**Screening crystals that contain bismuth for a target effective hole mass**

Goal: find a crystal among 10 crystals that contain bismuth with an effective hole mass of 0.426 mₑ ± 0.050 mₑ. Each candidate gets its own rVV10 run in the unnamed plane-wave code.

We already have the minimum direct gap for all candidates from earlier calculations:

```
candidate,structure,minimum direct gap (eV)
Sc3BiTe2Se4,Cm,0.88
GeSnBi4Te8,C2/m,0.40
InGeBi3Se7,P3m1,0.39
GeBiSbTe4,R-3m,0.39
BiI,C2/m,0.42
Bi4Se3S3,Pm,1.06
TaSn2BiO6,Pmm2,1.65
InBiS3,R3m,1.03
Bi2SeO5,Aem2,2.72
BiSbS3,C2/m,0.62
```

Earlier results for crystals that contain bismuth show that those with a larger minimum direct gap mostly have a larger effective hole mass as well. That guides which candidate to try.

GeSnBi4Te8 goes first and comes out at 0.101 mₑ.

The result is below the target, so the next candidate should have a larger minimum direct gap. Sc3BiTe2Se4 has 0.88 eV and comes out at 0.599 mₑ.

The last two results, joined by a straight line, point to a minimum direct gap of about 0.71 eV. Among the candidates left, BiSbS3 is nearest, with 0.62 eV, and gives 0.752 mₑ.

With BiSbS3, the result moved off target despite its minimum direct gap. The search goes on. A value above the target calls for a smaller minimum direct gap. The choice is BiI, whose minimum direct gap is 0.42 eV, and its result is 0.445 mₑ.

BiI meets the target of 0.426 mₑ with 0.445 mₑ, after four runs.